We want to find the biaxial strain in the (010) plane at which Si3SnO8 (Immm) has a band gap of 6.298 eV, to within 0.080 eV, using HSE06 calculations in the unnamed plane-wave code. The geometries used here come from an earlier relaxation with PBEsol. Calculations are available only at the following settings: -3, -1.5, 0, +1.5 and +3 %.

The search opens with a run at +3 %, which gives 4.774 eV. The opening run was placed at the edge of the range of settings. Its result fell short of the target, which leaves only the settings on one side to explore. Moving to +1.5 % gives 5.175 eV. From a linear estimate based on the last two runs, the target should be reached near −2.7 %. The closest setting we can use is −3 %, and it yields 6.293 eV. This is close enough to 6.298 eV to end the search, which took three runs in total.

The table below lists every run described above, in the order in which it was carried out.

| strain (%) | band gap (eV) |
|---|---|
| 3 | 4.774 |
| 1.5 | 5.175 |
| −3 | 6.293 |